**Selecting among crystals of space group Amm2 by density**

Among 12 crystals of space group Amm2, the one with a density of 4.01 g/cm³, within 0.20 g/cm³, was sought by calculating one candidate after another with LDA in CP2K.

The candidates are listed below together with their mean atomic mass, known in advance.

| candidate | mean atomic mass (u) |
|---|---|
| Ti2S3O | 34.7 |
| Sc2AlGaAs4 | 60.8 |
| Si2Ge3Sn2C | 65.4 |
| LaYTe6 | 124.2 |
| ZnHg3Te4 | 147.2 |
| Al4As3P | 45.5 |
| GaIn3P4 | 67.3 |
| Si5Ge2Sn | 50.5 |
| Ca2GaSb | 67.9 |
| GeSnO3 | 47.9 |
| ZnHg3Se4 | 122.9 |
| Al2In2As3N | 65.3 |

The choice of candidates was guided by a trend seen earlier for crystals of space group Amm2: where the mean atomic mass is higher, the density is mostly higher as well. Ca2GaSb is taken first, and its density comes to 4.34 g/cm³. The value is too high, which points to a crystal with a lower mean atomic mass, and Sc2AlGaAs4, whose mean atomic mass is 60.8 u, yields 4.09 g/cm³. With a result of 4.09 g/cm³, Sc2AlGaAs4 meets the target of 4.01 g/cm³, and the search ends after two runs.